### Adjustment of pressure toward a set minimum optical phonon frequency for H3C8N2O2 (P2_1)

The minimum optical phonon frequency of H3C8N2O2 (P2_1) was to be brought to 48.2 cm⁻¹, within 1.0 cm⁻¹, by choosing the pressure. Each run used rVV10 in the unnamed plane-wave code. Runs were possible only at 0, 1.5, 3 and 6 GPa.

Run 1 was made at 0 GPa and gave 26.8 cm⁻¹. An initial value below the target, obtained at the limit of the range, left settings on only one side to try. Next was 1.5 GPa: 34.3 cm⁻¹. From a straight line through the last two points, the target lay at about 4.3 GPa. A run at the nearest available setting, 3 GPa, returned 39.0 cm⁻¹. A straight line through the last two runs reached the target at about 5.9 GPa. The nearest available setting, 6 GPa, gave 47.6 cm⁻¹. That met the target of 48.2 cm⁻¹ within the tolerance, which closed the search.